### Strain along [001] under uniaxial stress and the mean nearest-neighbour distance of GaSb (zinc blende)

Target: a mean nearest-neighbour distance of 2.6487 Å ± 0.0006 Å for GaSb (zinc blende). Setting varied: strain along [001] under uniaxial stress. Method: r2SCAN+rVV10 in VASP. Runs are available only at 0, +1, +2 and +3 %.

A first calculation at +3 % yields 2.6567 Å. The last result is too high. Given that stretching a crystal usually moves its atoms apart, the search continues with +1 %. The result there is 2.6489 Å. The value falls inside the tolerance, and the search ends here.